At what strain along [001] under uniaxial stress does the volume per atom of MgZn3O4 (Cm) reach 12.42 Å³, within 0.01 Å³? To be settled by PBE calculations in VASP. We are restricted to 0, +1, +2 and +3 %. Any other setting cannot be run.

At 0 % the result is 12.34 Å³. The result is too low, and stretching a crystal usually gives it more volume. Moved to +1 % accordingly, which gives 12.38 Å³. From a linear estimate the target lies at about +2.0 %. The run at +2 %, as near as is available, gives 12.41 Å³. 12.41 Å³ at +2 % meets the target of 12.42 Å³. Done in three runs.